Target: work function = 4.69 eV ± 0.06 eV. Candidates: 9 sheets that contain molybdenum. Method: PBEsol in Quantum ESPRESSO 7.5, one candidate per run.

For each candidate, the mean nearest-neighbour distance is available from earlier calculations. The values are these:

```
candidate	mean nearest-neighbour distance (Å)
TaW2MoSe8	2.5320
TaMoSe4	2.5407
ZrMoS4	2.4356
WMo3Te8	2.7289
TaMoSe2S2	2.4507
Nb2MoS6	2.4252
Ta2WMoS8	2.4124
TaWMo2Se8	2.5297
Ti2MoS6	2.3923
```

For sheets that contain molybdenum, earlier results indicate that the work function is mostly smaller where the mean nearest-neighbour distance is larger. The search uses this as a guide. ZrMoS4 is calculated first. Its work function is 6.16 eV. Too high. Next: WMo3Te8, with a larger mean nearest-neighbour distance (2.7289 Å). Result: 4.49 eV. Too low. Next: TaMoSe4, with a smaller mean nearest-neighbour distance (2.5407 Å). Result: 5.46 eV. The search ends without a result. From the results so far and the rule that guided the search, the wanted crystal should have a mean nearest-neighbour distance between 2.5407 Å and 2.7289 Å. No untried candidate lies in this range. The closest result is that of WMo3Te8, 4.49 eV.